## Searching arsenic-doped crystals that contain oxygen for a wanted change in volume per atom

Here we search 11 arsenic-doped crystals that contain oxygen for a change in volume per atom of 3.47 %. The tolerance is 0.20 %. We calculate one candidate after the other with r2SCAN+rVV10 in the unnamed code. We already know the distance to the site's neighbours of each candidate from earlier calculations:

\begin{tabular}{lrrr}
\hline
candidate & crystal structure & defect & mean distance to neighbours (Å) \\
\hline
Ba2ZrO4 & I4/mmm & As-doped, cell of 35 atoms & 2.569 \\
ZnAl2O4 & spinel & As-doped, cell of 28 atoms & 2.118 \\
Ni2SiO4 & spinel & As-doped, cell of 56 atoms & 1.830 \\
BaSrTi2O6 & R3m & As-doped, cell of 30 atoms & 2.432 \\
ZnAlNO & Pmc2\_1 & As-doped, cell of 32 atoms & 2.311 \\
LaAlO3 & R-3c & As-doped, cell of 40 atoms & 2.065 \\
PbTiO3 & P4mm & As-doped, cell of 40 atoms & 1.918 \\
MgO & rock salt & As-doped, cell of 54 atoms & 2.256 \\
SnPb3O6 & R-3 & As-doped, cell of 40 atoms & 1.878 \\
BaTiO3 & Amm2 & As-doped, cell of 40 atoms & 2.368 \\
TiZnO3 & R3c & As-doped, cell of 40 atoms & 2.396 \\
\hline
\end{tabular}

Earlier results give us a rule of thumb for arsenic-doped crystals that contain oxygen. When the distance to the site's neighbours is larger, the change in volume per atom is mostly larger too. This guides which candidate we try.

Our first calculation is for As-doped Ba2ZrO4. It gives 5.63 %. This is too high, so we go to a crystal with a smaller distance to the site's neighbours. That is As-doped ZnAlNO, with 2.311 Å. Its result is 4.98 %. Too high. The next candidate should have a smaller distance to the site's neighbours. We choose As-doped ZnAl2O4, whose distance to the site's neighbours is 2.118 Å, and get 3.56 %. So the search ends here, after three runs. This is the crystal we wanted.